For Mg3Zn4CdO8 (Pm), the goal is a transverse strain of 0.618 %, with a tolerance of 0.070 %. The setting to vary is the strain along [001] under uniaxial stress, and each run is a PBEsol calculation in VASP 6.6.1. The available runs cover -2, -1, +1 and +2 % and nothing in between.

At +2 %, the first calculation yields -0.655 %.

It is known that a crystal that is stretched in one direction usually shrinks across it. With the current value too low, the search moves to -1 % and obtains 0.324 %.

A linear estimate from the last two results points to about -1.9 %. We run the nearest available setting, -2 %, and get 0.650 %.

This result falls inside the tolerance, and the search stops here.

The following table collects each run described so far, from first to last.

```
strain (%)	transverse strain (%)
2	-0.655
-1	0.324
-2	0.650
```